We look for a crystal with an ionisation energy of 4.576 eV, allowing 0.090 eV. There are 13 candidates, all films with (11-20) faces. The calculations use PBEsol in VASP 6.6.1, one candidate at a time. The mean nearest-neighbour distance of every candidate is known from earlier calculations. Here they are.

| candidate | crystal structure | film | mean nearest-neighbour distance (Å) |
|---|---|---|---|
| Pb3SeS2(11-20) | P-3m1 | 8.4 Å | 2.747 |
| ScAlMgO4(11-20) | R3m | 4.9 Å | 1.895 |
| Al3In2AsP4(11-20) | R3m | 6.0 Å | 2.388 |
| MgHgTeSe(11-20) | R3m | 11.1 Å | 2.654 |
| SrPbF4(11-20) | R-3m | 6.2 Å | 2.439 |
| Al4AsP3(11-20) | R3m | 9.8 Å | 2.355 |
| InBP2(11-20) | R3m | 3.6 Å | 2.036 |
| ZnSiN2(11-20) | R-3m | 5.6 Å | 1.828 |
| BeO(11-20) | wurtzite | 8.1 Å | 1.587 |
| ScTlSe2(11-20) | R-3m | 5.8 Å | 2.735 |
| AlGaO3(11-20) | R3m | 10.8 Å | 1.849 |
| AlInP2(11-20) | R3m | 8.0 Å | 2.388 |
| CdHg2Se3(11-20) | P3m1 | 8.7 Å | 2.592 |

We choose by mean nearest-neighbour distance. For films with (11-20) faces, a larger mean nearest-neighbour distance has mostly gone with a lower ionisation energy. First candidate: BeO(11-20). Result: 7.369 eV. The value is too high. A larger mean nearest-neighbour distance should help, so we try Pb3SeS2(11-20) (2.747 Å). It gives 4.620 eV. This crystal matches the target. The search ends.